The question now is at which pressure the mean nearest-neighbour distance of Ge2TeS (Cm) reaches 2.574 Å, to within 0.002 Å. I answer it with r2SCAN calculations in VASP 6.6.1. My calculations are limited to the following settings: 0, 2, 4, 6 and 8 GPa.

The first run, at 0 GPa, gives 2.585 Å.

I have a value that is too high. Because pressure usually brings the atoms closer together, the next setting to try is 2 GPa, and it yields 2.579 Å.

If the value changed linearly, the target would be reached at about 3.7 GPa. The closest available setting is 4 GPa. It gives 2.571 Å.

Between 2 GPa and 4 GPa there is no further setting to try, and the target 2.574 Å lies between their results. Neither result is within the tolerance. I take 4 GPa as the closest, giving 2.571 Å, and estimate by a straight line that 3.3 GPa would hit the target.